Finding the pressure that gives CaSn2PbO6 (Pmm2) a target lattice parameter a

We look for the pressure at which CaSn2PbO6 (Pmm2) has a lattice parameter a of 3.938 Å, within 0.004 Å, and run PBEsol calculations in GPAW 26.7.0 to find it. A run is possible at 0, 3, 6 and 12 GPa, and at no setting in between or beyond.

At 6 GPa, the first calculation yields 3.980 Å. Because the value is too high and pressure usually shortens the lattice parameters, the search chooses 12 GPa next. That run returns 3.940 Å. The target, 3.938 Å, is reached within the tolerance, and the search stops.